Goal: find the pressure that brings the minimum direct gap of PbTiO3 (P4mm) to 1.75 eV within 0.03 eV, using LDA calculations in FLEUR. Before these calculations, all structures had been relaxed with PBEsol. My runs are limited to 0, 4, 8 and 12 GPa.

The first run, at 0 GPa, gives 2.16 eV. The first run was at the end of the setting range, and its value was too high. With only one direction left, I moved to 4 GPa, which gave 1.77 eV. This is close enough to the target of 1.75 eV, and the search ends after two runs.